At which pressure does the volume per atom of VZn3 (Cu3Au type) equal 12.6 Å³, within 0.1 Å³? The question is answered by PBEsol calculations in VASP. The setting can take only the values 0, 2, 4 and 8 GPa, and no others are available for calculation.

A first calculation at 2 GPa gives a value of 13.2 Å³.

At this stage the result was too high. It is known that pressure lowers the volume per atom. Accordingly, the search moved to 8 GPa, where the calculated value was 12.7 Å³.

This satisfies the tolerance. In total the search comprised two runs.